We want to know at which share of V replaced by Nb the volume per atom of V3Sn (Pm-3n) comes to 18.828 Å³, give or take 0.200 Å³. The calculations were done with PBE in VASP. Keep in mind that we can run it at 0, 16.7, 66.7, 83.3 and 100 %, and at no other setting.

The first run was at 83.3 %, with a result of 18.264 Å³.

That is too low, and from one run alone it isn't clear which way to go, so the second run was at 100 %. It gave 18.782 Å³. This result is close enough to 18.828 Å³, so no further runs are needed. The search took two runs in total.